At which biaxial strain in the (100) plane does the volume per atom of NaTi2BiO6 (C2/m) come to 15.70 Å³ within 0.04 Å³? This was determined from a series of CHGNet 0.3.0 calculations performed with the chgnet package. Runs are available at -2, -1, 0, +1 and +2 % and at no other settings.

A calculation at 0 % gives a value of 15.93 Å³. The value obtained so far is too high. Since stretching a crystal usually gives it more volume, the next run was made at -2 %, which gives 15.57 Å³. From the last two runs, a linear estimate puts the target at approximately -1.3 %. At -1 %, the closest available setting, the value is 15.77 Å³. Settings -2 % and -1 % are adjacent among those available, and the target of 15.70 Å³ lies between their results, yet neither result falls within the tolerance. The closer of the two is -1 %, with 15.77 Å³. A linear interpolation between the two results reaches the target at about -1.4 %.